We look for the pressure that gives Ca2ZrTiO6 (P4/mmm) a lattice parameter c of 3.984 Å, within 0.003 Å, using r2SCAN calculations in VASP. Runs can only be set up at the following settings: 0, 2, 4 and 8 GPa.

Starting at 2 GPa, the result is 4.000 Å.

So far the result is too high, and it is known that pressure usually shortens the lattice parameters. The search therefore continues with 4 GPa and obtains 3.985 Å. With this, the result is within the tolerance and we stop after two runs.